A survey of crystals that contain sulfur for a chosen volume per atom

The aim is to identify one of 11 crystals that contain sulfur with a volume per atom of 19.434 Å³, accurate to 0.300 Å³, and MACE-MPA-0+D3(BJ) calculations in MACE are carried out candidate by candidate.

For all candidates the mean atomic mass is available in advance, as the following table shows.

| candidate | structure | mean atomic mass (u) |
|---|---|---|
| NaTaS3 | R3c | 60.02 |
| ZrS2 | P2_1/c | 51.78 |
| Y4As2S3 | P-6m2 | 66.85 |
| Ga2Tl2Se3S | P3m1 | 102.15 |
| Cd4TeS3 | P-43m | 84.18 |
| CdHgS2 | R3m | 94.28 |
| La4C4S3O | Cm | 59.66 |
| ZnS | P3m1 | 48.72 |
| Zr3Hf3S2N6O | Cm | 64.89 |
| Zn4Te3S | P-43m | 84.55 |
| Ga4TeSe2S | P3m1 | 74.56 |

Since earlier results for crystals that contain sulfur show that those with a higher mean atomic mass mostly have a larger volume per atom, the mean atomic mass of each candidate offered a guide to where its volume per atom would lie. Beginning with Ga2Tl2Se3S, one obtains a volume per atom of 26.440 Å³. The value lies above the target, which points to a candidate whose mean atomic mass is lower. For Ga4TeSe2S, with 74.56 u, the result is 25.029 Å³. As the result exceeds the target, the search turns to a crystal with a lower mean atomic mass, namely ZrS2 (51.78 u), and obtains 19.329 Å³. The crystal thus satisfies the requirement, and the search concluded after three runs.